**GeSb2Te2Se2 (R-3m) and the pressure needed for a target lattice parameter a**

At which pressure does the lattice parameter a of GeSb2Te2Se2 (R-3m) reach 4.103 Å, within 0.003 Å? Calculations with PBEsol in VASP answer this. Each candidate setting must come from this list: 0, 0.5, 1 and 2 GPa.

The first run, at 0 GPa, gives 4.116 Å. So far the result is too high, and physics points the way: pressure usually shortens the lattice parameters. The search therefore tries 0.5 GPa and obtains 4.103 Å. This result lies close enough to the target of 4.103 Å, and the search ends after two runs.